The question is this. At which biaxial strain in the (001) plane does the band gap of Ga3AlAs4 (Pm) reach 0.698 eV, within 0.009 eV? We answer it with calculations using PBEsol in GPAW. Not every setting can be computed. The runs are limited to -1, 0, +1 and +2 %.

We start at 0 %. The result is 0.671 eV. This falls short of the target. A single run cannot tell us which way to move, so we add a run at -1 %. It gives 0.717 eV. No setting gives a result within the tolerance. The target, 0.698 eV, lies between the results for the neighbours -1 % and 0 %. The closer of these is -1 %, at 0.717 eV. If we interpolate linearly, the target would be reached at about -0.6 %.